Share of Pb replaced by Sn needed for a chosen Poisson's ratio in PbSe (rock salt)

The Poisson's ratio of PbSe (rock salt) should come to 0.2945, give or take 0.0010. We vary the share of Pb replaced by Sn and compute the Poisson's ratio with PET-MAD-S 1.6 in UPET 0.3.1. The available settings are 0, 25, 50, 75 and 100 %. No other settings can be run.

We start at 75 %. The result is 0.2858. The value is too low, but the direction is not yet known. A second run at 100 % gives 0.2803. From the last two runs, a straight line hits the target at roughly 35 %. At 25 %, the closest setting, the result is 0.2949. That matches 0.2945 within the tolerance, and the search is done.